## On the biaxial strain in the (001) plane required for a given volume per atom of Nb2O5 (Pmmn)

The question considered here is which biaxial strain in the (001) plane gives Nb2O5 (Pmmn) a volume per atom of 15.203 Å³, to within 0.040 Å³. It is answered with SevenNet-l3i5 calculations carried out in SevenNet. The set of settings at which calculations were possible is limited to -1.2, 0, +1.2 and +2.4 %.

The starting point is 0 %, for which the calculation returns 14.698 Å³.

The search has so far produced a value that is too low. As stretching a crystal usually gives it more volume, the next run is made at +1.2 %, which returns 14.948 Å³.

On a linear estimate from the last two points, the target should be reached at roughly +2.4 %. At +2.4 %, the nearest setting available, the calculation gives 15.218 Å³.

This value meets the target of 15.203 Å³ within the tolerance, so no further runs are required.

For reference, the table below lists every run discussed so far, arranged in the order of execution.

```
strain (%)  volume per atom (Å³)
0                         14.698
1.2                       14.948
2.4                       15.218
```